# A target maximum zone-centre phonon frequency without LO shift among crystals of space group P4/mmm

Target: a maximum zone-centre phonon frequency without LO shift of 750.1 cm⁻¹, within 30.0 cm⁻¹, among 10 crystals of space group P4/mmm. Each candidate is calculated with MACE-MPA-0 in MACE, one after the other. For each candidate, the mean nearest-neighbour distance is already known from earlier calculations:

| candidate | mean nearest-neighbour distance (Å) |
|---|---|
| Sr2VAsO6 | 2.1186 |
| KZr2BiO6 | 2.2486 |
| ZnAgPt2 | 2.7922 |
| SiSnSb2 | 3.0776 |
| Ca2TaInO6 | 2.1427 |
| AlCu | 2.6250 |
| ZrCd2SnO6 | 2.1750 |
| Gd2Al4Ga4Co | 2.7500 |
| Y2ZnRh | 3.0145 |
| Pb2BiPO6 | 2.0910 |

Earlier results for crystals of space group P4/mmm show that those with a larger mean nearest-neighbour distance mostly have a lower maximum zone-centre phonon frequency without LO shift. The search uses this to choose the next candidate.

The first run, for Ca2TaInO6, yields a maximum zone-centre phonon frequency without LO shift of 800.9 cm⁻¹.

The result is too high, so the next candidate has a larger mean nearest-neighbour distance: ZrCd2SnO6, with 2.1750 Å. It gives 758.1 cm⁻¹.

This crystal is the one that was looked for, and the search ends after two runs.